For BaSrTi2O6 (Pm), find the pressure at which the lattice parameter c comes to 7.8219 Å within 0.0070 Å. Each run is a calculation with PET-MAD-S 1.6 in UPET. At settings other than 0, 1.5, 3 and 6 GPa, no runs are possible.

At 1.5 GPa, the first run gives 7.9267 Å. Here the value is too high. It is known that pressure usually shortens the lattice parameters, so 3 GPa is chosen next. The run gives 7.8940 Å.

Drawing a straight line through the last two results puts the target at about 6.3 GPa, so 6 GPa is run next and gives 7.8175 Å. Since this lies within the tolerance of the target value, no further runs are needed.

Below is a summary of all runs, kept in the order in which they were performed.

```
pressure (GPa)   c (Å)
1.5             7.9267
3               7.8940
6               7.8175
```